Which of 10 crystals of four elements has an elastic constant C11 of 202.3 GPa, to within 7.0 GPa? The elastic constant C11 is calculated for one candidate after another with PBE in VASP 6.6.1. Earlier calculations already provide volume per atom for all candidates, summarised in this table.

```
candidate,structure,volume per atom (Å³)
GaInBi2O6,P-6m2,14.9
Cs2AlAgBr6,Fm-3m,32.7
CsAu3AsCl,P3m1,33.3
ZnAlInSe4,I-4,26.5
Mg2CdPCl3,P4/mmm,21.9
TaNbAg2O6,R3,12.5
ZnAl3FeNi3,P4mm,12.0
BaCa2AsP,P4mm,36.7
AlGaAg2S4,I-4,21.9
Rb3K3Ag2O2,P-4m2,34.0
```

Guiding the choice is a rule from earlier results for crystals of four elements: as volume per atom rises, elastic constant C11 mostly falls.

For the first candidate, AlGaAg2S4, the elastic constant C11 comes out at 83.1 GPa.

The value lies below the target. A candidate with a smaller volume per atom is needed. TaNbAg2O6, at 12.5 Å³, gives 201.2 GPa.

After two runs, TaNbAg2O6 gives 201.2 GPa, which is close enough to 202.3 GPa.